### Adjustment of the number of layers for a chosen minimum direct gap of MoTe2 (P6_3/mmc)

At what number of layers does the minimum direct gap of MoTe2 (P6_3/mmc) come to 1.09 eV, within 0.01 eV? Calculations with PBE in CP2K 2026.2 provide the answer. The crystal structures were relaxed beforehand with a different method, rev-vdW-DF2. I could run the calculations only at the following settings: 1, 2, 3 and 4 layers.

The first run, at 3 layers, gave 1.07 eV. Too low a value and no indication of direction led to a second run, at 2 layers, which yielded 1.09 eV. This meets the target: at 2 layers, the value is 1.09 eV. The search took two runs.